For Ga2In3As3P2 (R3m), we seek the biaxial strain in the (0001) plane at which the mean nearest-neighbour distance comes to 2.535 Å within 0.001 Å, using SevenNet-0 calculations in SevenNet. Calculations are available only at -0.5, 0, +0.5 and +1 %, so the answer must be chosen from these settings.

Starting at 0 % gives 2.530 Å. It is known that stretching a crystal usually moves its atoms apart. The present value is too low, so the search moves to +0.5 % and obtains 2.533 Å.

A linear estimate places the target at about +0.83 %. At +1 %, the nearest available setting, the result is 2.535 Å. With this result inside the tolerance, the search stops.